**Finding the biaxial strain in the (100) plane that gives Si3Ge4Sn3C2 (Pmm2) a chosen density**

For Si3Ge4Sn3C2 (Pmm2), I searched for the biaxial strain in the (100) plane that gives a density of 5.29 g/cm³ within 0.01 g/cm³, using calculations with PBEsol in GPAW 26.7.0. The settings available to me were -2, -1, 0, +1 and +2 %, and no others.

I began with a run at +2 %, which gave 5.15 g/cm³. The value so far was too low. Since stretching a crystal usually lowers its density, I moved to +1 %, which gave 5.20 g/cm³.

I drew a straight line through my last two results, which crosses the target near −0.8 %. The nearest setting available was −1 %, giving 5.29 g/cm³. That is close enough to the target of 5.29 g/cm³, and the search ended after three runs.